At which biaxial strain in the (0001) plane does the density of AlIn6As2P5 (R3m) reach 4.420 g/cm³, within 0.020 g/cm³? Calculations with PET-OMat-S in UPET are used to answer this. Calculations are available at -1.5, 0, +1.5 and +3 % and at no other settings.

We begin at 0 %, where the calculation yields 4.576 g/cm³. So far the result is too high. It is known that stretching a crystal usually lowers its density, and this points the search toward +3 %. The value there is 4.379 g/cm³. The runs at 0 % and +3 % fall on either side of the target. Accordingly, the next run is placed at +1.5 %, and it yields 4.477 g/cm³. The neighbouring settings +1.5 % and +3 % bracket the target of 4.420 g/cm³, yet neither result lies within the tolerance. The closer of the two is +3 %, with 4.379 g/cm³. A straight line between the two results reaches the target at about +2.4 %.